To find the pressure that brings the change in volume per atom of CdS (zinc blende) to −8.325 % within 0.400 %, runs with Stillinger-Weber in LAMMPS 22 Jul 2025 are made at several settings. Runs could be performed at 2, 4, 6 and 8 GPa and at no other settings.

A first calculation at 4 GPa gives −5.846 %. A second run at 2 GPa is needed, because the value is too high and one run does not reveal which way to move. It gives −3.087 %. The last two runs, joined by a straight line, point to about 5.8 GPa. The closest available setting, 6 GPa, gives −8.335 %. Since this is within the tolerance of the target value, the search was complete after three runs.